Here the strain along [100] under uniaxial stress is varied until the mean nearest-neighbour distance of Ti2V2Si3Ge (Pm) comes to 2.4513 Å, allowing 0.0010 Å either way. Each run is an r2SCAN calculation in VASP 6.6.1. Of all the settings one might want, only -2.4, -1.2, 0, +1.2 and +2.4 % can actually be computed.

The first calculation is at +1.2 % and yields 2.4659 Å.

The value so far is too high. Since stretching a crystal usually moves its atoms apart, the next setting to try is -1.2 %, which gives 2.4519 Å.

That counts as a match for the target, and the search is finished after two runs.